Among 12 crystals of three elements, one with a volume per atom of 12.462 Å³ (tolerance 0.200 Å³) is sought. Each candidate is calculated separately, EAM in LAMMPS. Already available for all candidates is the mean atomic mass:

| candidate | structure | mean atomic mass (u) |
|---|---|---|
| TaWMo2 | Cmm2 | 139.2 |
| Cu6AuPd | Fm-3m | 85.6 |
| Fe2PdPt | Pmmm | 103.3 |
| Fe2CoPt5 | P4/mmm | 143.3 |
| CoNi6Pd | P4/mmm | 64.7 |
| FeCoNi2 | P4mm | 58.0 |
| FeCo2Ni5 | Pm | 58.4 |
| FeCo2Pd2 | R3m | 77.3 |
| TiTaMo6 | P4/mmm | 100.6 |
| TaFe2W | Heusler | 119.1 |
| Fe2NiPd | Pmm2 | 69.2 |
| Fe2Co3Pt | Pmm2 | 80.6 |

For crystals of three elements, earlier results link mean atomic mass and volume per atom: where the mean atomic mass is higher, the volume per atom is mostly larger as well. This sets the order of the search.

The search starts at TiTaMo6, which gives a volume per atom of 16.039 Å³.

Above target. Next is FeCoNi2, with a lower mean atomic mass of 58.0 u: 11.126 Å³.

From the last two results on a straight line, the target lies at about 69.6 u in mean atomic mass. The run on Fe2NiPd (69.2 u) gives 12.518 Å³.

Result for Fe2NiPd: 12.518 Å³, which meets the target.